# A screen of crystals that contain zinc for a chosen band gap

The task is to find, among 8 crystals that contain zinc, a crystal with a band gap of 1.3 eV, within 0.1 eV. Each candidate is calculated in turn with PBEsol+D3(BJ) in SIESTA. All calculations start from structures relaxed earlier with r2SCAN.

The candidates and their mean atomic mass, which is known in advance, are as follows.

```
candidate,structure,mean atomic mass (u)
ZnAlInO4,Imma,38.74
MgZn3Te2Se2,C2,79.20
Zn2TeSe,I-42d,84.33
ZnSiO3,R3m,28.29
MgZnCd2O4,Cmc2_1,47.31
ZnGeN2,Pna2_1,41.51
MgZnTeSe,Cc,74.06
Mg3ZnTe2Se2,C2,68.93
```

Among crystals that contain zinc, a higher mean atomic mass has mostly gone with a smaller band gap in earlier results, which helps us decide what to try.

The first candidate is ZnSiO3, with a band gap of 2.2 eV. We need to come down, so we try a higher mean atomic mass: Mg3ZnTe2Se2 at 68.93 u, which gives 2.1 eV. That is too high, so the next candidate should have a higher mean atomic mass: Zn2TeSe, with 84.33 u. It gives 1.3 eV. This is close enough, so the search ends with this crystal after three runs.